Which of 16 crystals that contain gallium has a formation energy of −1.2578 eV/atom, within 0.0800 eV/atom, is determined by calculating the formation energy of one candidate at a time with LDA in CP2K. Earlier calculations give the following values of volume per atom for the candidates.

| candidate | volume per atom (Å³) |
|---|---|
| Ca3Ga3Ge2SnH3 (R3) | 17.2 |
| GaIn2Sb3 (P3m1) | 31.8 |
| Ga3SbAs2 (P3m1) | 24.1 |
| AgGaS2 (Amm2) | 20.9 |
| Ga2HgTe4 (I-4) | 30.7 |
| Ga2InBi2P (I-4m2) | 28.4 |
| Ga3Ge (C2/m) | 17.7 |
| GaTe (P-6m2) | 29.2 |
| Ga3B2P5 (R3m) | 16.3 |
| Ga2CdO4 (spinel) | 11.3 |
| GaAlN2 (P3m1) | 10.7 |
| GaIn2Sb2P (I-4m2) | 28.7 |
| GaInSbP (C2/m) | 21.0 |
| AlGaO3 (I4/mcm) | 9.1 |
| Al2GaP3 (Imm2) | 19.9 |
| GaIn4Sb4As (Imm2) | 31.2 |

Within crystals that contain gallium, earlier results associate a larger volume per atom mostly with a higher formation energy, which guides the choice.

The search begins with Ga2InBi2P, which gives −0.0080 eV/atom.

As the result lies above the target, Ga3B2P5 is chosen next for its smaller volume per atom of 16.3 Å³. It yields −0.1976 eV/atom.

The result is too high. The next candidate therefore has a smaller volume per atom: GaAlN2, at 10.7 Å³, which gives −1.2871 eV/atom.

This meets the target within the tolerance, and the crystal sought is thus identified.